The question was at which share of P replaced by As the band gap of Mg2GeSnP4 (I-4) would reach 2.10 eV, within 0.05 eV, and we answered it with HSE06 calculations in VASP 6.6.1. We did not relax the structures in these runs. That had been done beforehand with r2SCAN. Only the settings 0, 25, 50, 75 and 100 % are admissible for the calculations.

Our first try was at 0 %, which came out at 2.29 eV. That first run, at the outermost setting, gave a value that was too high. Nothing lay past it, so we went the other way to 50 %, and the result was 1.87 eV. We drew a straight line through the last two points, which hit the target near 23 %. We ran at 25 %, the closest setting we had, and got 2.11 eV. That fell inside the tolerance, and we were done after three runs.